Calculations with PET-OMat-S in UPET are used to find at which share of Ni replaced by Co the density of AlNi (CsCl type) equals 6.082 g/cm³, within 0.010 g/cm³. Calculations are available only at 0, 25, 50, 75 and 100 %.

The search begins at 50 %, which gives 6.014 g/cm³.

As the value falls short of the target and the direction is not yet known, the next run is at 0 %. It gives 5.920 g/cm³.

The last two runs, joined by a straight line, point to about 86 %. The nearest setting on offer is 75 %. It gives 6.081 g/cm³.

The result is within the tolerance, and with that the search is complete after three runs.